I looked for the pressure that gives NiSi2 (fluorite) a maximum zone-centre phonon frequency without LO shift of 363.5 cm⁻¹, allowing 3.0 cm⁻¹ either way. The calculations use PBE in CP2K 2026.2. The available runs cover 0, 4, 8, 12 and 16 GPa and nothing in between.

Starting at 0 GPa, I obtain 318.3 cm⁻¹. My first run used a setting at one end of the available range, and the value came out too low. That left only the settings on one side. I ran 8 GPa next, and it gave 349.6 cm⁻¹. A linear estimate gives about 11.6 GPa. The nearest available setting is 12 GPa, and there the value is 363.2 cm⁻¹. That is within the tolerance, so I ended the search here after three runs.

The table below gives every run, in the order in which I ran them.

```
pressure (GPa)  max. phonon at Γ, no LO shift (cm⁻¹)
0                                              318.3
8                                              349.6
12                                             363.2
```